The aim of this search is to find which of 12 crystals of space group I4/mcm has a minimum direct gap of 0.735 eV, within 0.100 eV. The minimum direct gap is calculated with PBE in CP2K 2026.2 for one candidate at a time. For each candidate, the volume per atom is already known from earlier calculations. These values are listed below.

| candidate | volume per atom (Å³) |
|---|---|
| LaAlO3 | 11.2 |
| ScAlO3 | 9.6 |
| ScBiO3 | 13.5 |
| RbInTe2 | 38.6 |
| KBa4P3O | 30.7 |
| InTlSe2 | 29.9 |
| YAlO3 | 10.3 |
| KBa4Bi3O | 40.1 |
| AlBiO3 | 11.1 |
| InS | 26.5 |
| MgTiO3 | 10.7 |
| LiInSe2 | 24.4 |

Earlier results for crystals of space group I4/mcm indicate that a larger volume per atom mostly goes together with a smaller minimum direct gap. The choice of candidates was based on this. As a starting point, ScBiO3 is calculated, giving a minimum direct gap of 1.085 eV. This is too high, so a crystal with a larger volume per atom is tried next: LiInSe2, whose volume per atom is 24.4 Å³. It gives 1.189 eV. Against the rule of thumb, LiInSe2 lies further from the target than the previous candidate. Evidently the volume per atom is not all that counts, and further candidates are considered. Since the result lies above the target, the next candidate should have a larger volume per atom. This is InTlSe2, with 29.9 Å³, and its calculation gives 0.695 eV. Since this lies within the tolerance, the crystal in question is the one sought, and the search stops after three runs.